This protocol describes a search through 11 crystals of space group Pm-3n for a longitudinal speed of sound of 3.929 km/s, within 0.070 km/s. The candidates are calculated one by one with SevenNet 0.13.0 at the SevenNet-0 level.

The table below lists the mean atomic mass of each candidate, which is already known.

```
candidate  mean atomic mass (u)
Nb3Co                        84
MgZr3                        74
Ta3Sb                       166
Zr3Tl                       120
ReMo3                       119
V3Ni                         53
Nb3Sb                       100
Ta3Au                       185
Nb3Ni                        84
Nb3Bi                       122
Nb3Hg                       120
```

Among crystals of space group Pm-3n, a higher mean atomic mass mostly goes with a lower longitudinal speed of sound, as earlier results show. We use this to choose which candidate to calculate.

The first candidate is MgZr3. Its longitudinal speed of sound comes out as 4.213 km/s. We are above the target and go to a higher mean atomic mass: the calculation for Nb3Co, with a mean atomic mass of 84 u, yields 5.594 km/s. Against expectation, the value for Nb3Co moved away from the target. We keep in mind that the mean atomic mass is only a rough guide and carry on. Since we are above the target, we move to a higher mean atomic mass. Ta3Sb, at 166 u, gives 4.676 km/s. The result is above the target. We therefore choose a candidate with a higher mean atomic mass, namely Ta3Au (185 u), and obtain 3.884 km/s. The search is complete: this is the crystal we were after, found after four runs.